Which of 12 films with (100) faces has an ionisation energy of 5.39 eV, within 0.06 eV? Candidates are calculated one at a time with PBE in VASP.

The band gap of every candidate is known from earlier calculations and is listed below.

| candidate | crystal structure | film | band gap (eV) |
|---|---|---|---|
| Cd4HgS5(100) | I-4m2 | 6.3 Å | 1.444 |
| CsLiTeO4(100) | I-4 | 12.1 Å | 2.680 |
| Zn4CdTe5(100) | I-4m2 | 8.9 Å | 1.579 |
| ZnCd2S3(100) | I-4m2 | 4.1 Å | 2.180 |
| Ga6AsP5(100) | C2 | 11.8 Å | 1.097 |
| HfSnO4(100) | C2/m | 5.3 Å | 1.520 |
| CaMgH4(100) | P2_1/m | 11.5 Å | 2.602 |
| Zn4HgTeSe4(100) | Imm2 | 8.4 Å | 1.131 |
| YAlGaN3(100) | P2_1 | 5.1 Å | 1.534 |
| NaTaO3(100) | Cmcm | 7.2 Å | 3.941 |
| Ga2AsP(100) | C2/m | 6.6 Å | 1.528 |
| ZnAg2SiSe4(100) | I-4 | 12.0 Å | 1.200 |

The choice is guided by earlier results for films with (100) faces: a larger band gap there mostly comes with a higher ionisation energy.

Run 1: HfSnO4(100), giving 6.00 eV. Too high. A candidate with a smaller band gap is next, Ga6AsP5(100) (1.097 eV), which gives 5.23 eV. The linear estimate from the last two results is a band gap of about 1.185 eV. The closest candidate left is ZnAg2SiSe4(100), at 1.200 eV, which gives 5.74 eV. To lower the result, Zn4HgTeSe4(100) is tried, with a smaller band gap of 1.131 eV. It gives 5.40 eV. Zn4HgTeSe4(100) gives 5.40 eV, which meets the target of 5.39 eV. The search took four runs.